Looking among crystals of four elements for a set mean nearest-neighbour distance

The search covers 13 crystals of four elements, looking for a mean nearest-neighbour distance of 1.9693 Å give or take 0.0400 Å. Each candidate is calculated in turn, with MACE-MPA-0 in MACE.

Each candidate's mean atomic mass is known beforehand. The values are as follows.

```
candidate             mean atomic mass (u)
Pb4TeSeS2 (I-4m2)                      137
Ba2TaFeO6 (P4/mmm)                      61
NbPb2SbO6 (Amm2)                        73
CrCuWS4 (P2/m)                          61
Sr3Ru2Br2O5 (I4/mmm)                    59
MnGe3TeSe3 (P4/mmm)                     80
ScTaSbP (P6_3mc)                        95
Ga3In3As5P (Cm)                         80
Hf2TiVO8 (C222)                         49
SnPbTeSe (R3m)                         133
LaScIn2O6 (P-6m2)                       51
Zr2VCoH6 (Amm2)                         30
ZrSn3Se2S6 (Cm)                         66
```

Among crystals of four elements, a higher mean atomic mass has mostly gone with a larger mean nearest-neighbour distance in earlier results. The search uses this as a guide, within crystals of four elements. The search starts with Zr2VCoH6, whose mean nearest-neighbour distance comes out at 1.7946 Å. Since the value is too low, Hf2TiVO8 is chosen for its higher mean atomic mass of 49 u. Its result is 1.9905 Å. The crystal matches the target of 1.9693 Å, so no further crystals need checking.